## Searching crystals of space group R32 that contain oxygen for a wanted longitudinal speed of sound

Here we have 11 crystals of space group R32 that contain oxygen, and we want the one whose longitudinal speed of sound is 7.7 km/s, give or take 0.1 km/s. The longitudinal speed of sound of each candidate gets calculated with PBEsol in VASP, one after the other.

The table gives the mean atomic mass for all the candidates, known beforehand.

| candidate | mean atomic mass (u) |
|---|---|
| MgSiO3 | 20 |
| MgHfO3 | 50 |
| CdSnO3 | 56 |
| LiTa2AgO6 | 57 |
| YInO3 | 50 |
| LuYO3 | 62 |
| ZrCdO3 | 50 |
| MgGeO3 | 29 |
| YGaO3 | 41 |
| YAlO3 | 33 |
| AlInO3 | 38 |

Going by earlier results for crystals of space group R32 that contain oxygen, those whose mean atomic mass is higher mostly have a longitudinal speed of sound that is lower. That steers the next pick.

The search opens with MgGeO3, with a longitudinal speed of sound of 8.1 km/s. The value is too high. A crystal with a higher mean atomic mass is taken next, YAlO3 (33 u), and gives 7.7 km/s. This is the crystal that meets 7.7 km/s, and we stop.